Selecting among crystals of 5 elements by effective electron mass

This search covers 9 crystals of 5 elements. The goal is an effective electron mass of 0.368 mₑ within 0.040 mₑ, and candidates are calculated one after another using PBEsol in VASP 6.6.1. Earlier calculations give the following values of band gap for the candidates:

| candidate | structure | band gap (eV) |
|---|---|---|
| Hf4SiGeSn2O16 | P-4m2 | 3.18 |
| ZrSiGeSnO8 | Pmmm | 1.25 |
| MgZn2HgSe2S2 | Ima2 | 0.94 |
| Cs2Rb2CuIrC4 | P3m1 | 0.83 |
| Li4Ti2SiGeO10 | P-4m2 | 3.46 |
| ZnCdGePbO6 | R3 | 0.53 |
| MgAlGa3CdSe8 | R3m | 0.56 |
| K2BiPCO7 | P2_1/m | 3.89 |
| BaSr2PbHF7 | Pm | 3.82 |

We rely on a trend seen earlier for crystals of 5 elements: where the band gap is larger, the effective electron mass is mostly larger as well. This helps decide which candidate comes next.

The first candidate is MgZn2HgSe2S2, and its effective electron mass comes out at 0.108 mₑ. To bring the value up toward the target, we try a larger band gap. ZrSiGeSnO8, at 1.25 eV, gives 0.335 mₑ. That result is within the tolerance, so this crystal is the one sought.